## Biaxial strain in the (10-10) plane as a handle on the volume per atom of BN (wurtzite)

The goal is to find the biaxial strain in the (10-10) plane at which the volume per atom for BN (wurtzite) comes to 5.62 Å³, within 0.02 Å³. I ran PBEsol calculations in GPAW at several settings. Keep in mind that runs are only possible at -3.6, -2.4, -1.2 and 0 %, so the answer has to be one of those settings.

I started at −1.2 % and got 5.75 Å³. As the value is too high and stretching a crystal usually gives it more volume, the search shifts to −2.4 %. That run gave 5.62 Å³. That sits within the tolerance of the target, so no further runs are needed. Total: two runs.